Finding the biaxial strain in the (001) plane that gives CaPd2Ge2 (I4/mmm) a prescribed volume per atom

Calculations with PET-OMAD-S in UPET are used to determine the biaxial strain in the (001) plane at which the volume per atom of CaPd2Ge2 (I4/mmm) equals 18.09 Å³, within 0.04 Å³. It is assumed that runs are possible at -1.5, 0, +1.5 and +3 % and at no other settings.

A first run is made at +3 %, and a value of 18.87 Å³ is obtained.

The next setting is fixed by the observation that stretching a crystal usually gives it more volume. As the present value is too high, the run is made at +1.5 %. It gives 18.61 Å³.

From a linear estimate based on the last two results, the target should be reached near -1.5 %. The run is therefore made at -1.5 %, the closest setting available, and 18.09 Å³ is obtained.

The result agrees with the target within the tolerance, so the search is stopped after three runs.